Which of 9 films that contain oxygen has an electron affinity of 2.7 eV, within 0.2 eV? To find out, I calculated the electron affinity for one candidate at a time. I used PBEsol in Quantum ESPRESSO. For each candidate, the band gap is already known from earlier work. The table shows these values.

| candidate | crystal structure | film | band gap (eV) |
|---|---|---|---|
| NbGaO4(100) | C2/m | 17.9 Å | 3.35 |
| MgZn2O3(11-20) | P3m1 | 6.5 Å | 1.85 |
| HfSiO4(010) | Cmmm | 16.3 Å | 1.45 |
| La2YCu3O6(110) | C2/m | 10.8 Å | 2.27 |
| ZrHfO4(001) | P2/c | 10.6 Å | 3.36 |
| SnO2(101) | rutile | 10.7 Å | 0.76 |
| Ba3In2O6(101) | I4/mmm | 12.4 Å | 1.04 |
| Y2O3(001) | P-42_1c | 8.8 Å | 2.41 |
| AlIn2Cu3O6(100) | C2/m | 10.1 Å | 0.35 |

We use a trend to guide the search. For films that contain oxygen, earlier results link a larger band gap to a smaller electron affinity in most cases.

First, AlIn2Cu3O6(100) is calculated. The result is 4.6 eV. This is too high. The next choice is HfSiO4(010), which has a larger band gap of 1.45 eV. Its result is 5.6 eV. The rule of thumb did not work for HfSiO4(010). Its result moved away from the target. Clearly, the band gap is not the only factor. The search goes on. Since the value is too high, the search moves to a larger band gap. The next candidate is NbGaO4(100), with 3.35 eV. It gives 4.4 eV. This result is too high. So the next candidate should have a larger band gap. I chose ZrHfO4(001), with a band gap of 3.36 eV. It gives 2.6 eV. The target of 2.7 eV is met within the tolerance. The search over crystals took four runs.